Which of 12 crystals of space group C222 that contain oxygen has a Young's modulus of 25.5 GPa, within 5.0 GPa? Candidates were calculated one at a time using MACE-MPA-0 in MACE 0.3.16.

Values of volume per atom for all candidates, taken from previous calculations, were as follows.

| candidate | volume per atom (Å³) |
|---|---|
| TaNbCr2O8 | 12.5 |
| Zr2HfTaO8 | 14.1 |
| Hf3WO8 | 14.2 |
| Zr3HfO8 | 14.8 |
| Ge3Sn9O16 | 15.7 |
| ZrHfNb2O8 | 13.9 |
| Sn9Pb3O16 | 18.4 |
| Ti3NbO8 | 12.3 |
| HfSiGe2O8 | 11.1 |
| HfNbGe2O8 | 12.8 |
| ZrHfMo2O8 | 14.2 |
| HfNb2O6 | 24.5 |

Among crystals of space group C222 that contain oxygen, earlier data showed volume per atom and Young's modulus mostly moving in opposite directions: a larger volume per atom usually meant a lower Young's modulus. Candidates were picked accordingly.

1. The initial candidate, Ti3NbO8, yielded a Young's modulus of 109.5 GPa.
2. Since the value exceeded the target, Sn9Pb3O16 was chosen for its larger volume per atom of 18.4 Å³. The result was 40.4 GPa.
3. To bring the value down, a larger volume per atom was needed. HfNb2O6, at 24.5 Å³, was calculated and returned 28.6 GPa.

This crystal satisfied the criterion, and the search was closed.